**Matching a set mean nearest-neighbour distance among crystals of four elements**

Goal: find which of 11 crystals of four elements has a mean nearest-neighbour distance of 2.1552 Å, within 0.0200 Å. The mean nearest-neighbour distance is calculated for one candidate at a time with r2SCAN in VASP. Candidates with their known mean atomic mass:

| candidate | mean atomic mass (u) |
|---|---|
| SrNb2SnO6 (P4/mmm) | 49 |
| ZrNbGe2O6 (P4/mmm) | 43 |
| AlBiAsP (P3m1) | 85 |
| NbMoSiC (Pmn2_1) | 57 |
| Ta2NbW2C5 (C2/m) | 88 |
| Al2GaInSb4 (Cm) | 91 |
| Ca2PH3O6 (P-62m) | 18 |
| ScAlGeO (R-3m) | 40 |
| V4Co4Si3Sn (P-43m) | 54 |
| MgGaInO4 (R3m) | 39 |
| TaMoCN (P-6) | 76 |

In crystals of four elements, mean atomic mass is a useful guide, since earlier results mostly pair a higher mean atomic mass with a larger mean nearest-neighbour distance.

First candidate: Ca2PH3O6, with a mean nearest-neighbour distance of 1.3980 Å. Since the value is too low, AlBiAsP is tried next for its higher mean atomic mass of 85 u. It gives 2.5471 Å. A straight line through the last two results puts the target at a mean atomic mass of about 62 u. Of those left, NbMoSiC comes nearest (57 u) and gives 2.2838 Å. Following a straight line through the last two results, a mean atomic mass of about 43 u should fit. ZrNbGe2O6, with 43 u, is the nearest remaining and gives 2.1618 Å. That matches the target of 2.1552 Å within the tolerance. Search done after four runs.